We search for the biaxial strain in the (0001) plane that brings the band gap of NaYSe2 (R-3m) to 1.49 eV ± 0.01 eV. All runs use PBEsol in Quantum ESPRESSO. Calculations can be done at -2.4, -1.6, -0.8 and 0 % only.

A first calculation at -1.6 % yields 1.57 eV.

The value is too high, and the direction is not yet known. A run at -0.8 % gives 1.64 eV.

Drawing a straight line through the last two results gives about -2.51 %. At -2.4 %, the nearest setting, the result is 1.48 eV.

This value is within the tolerance of the target. The search took three runs in total.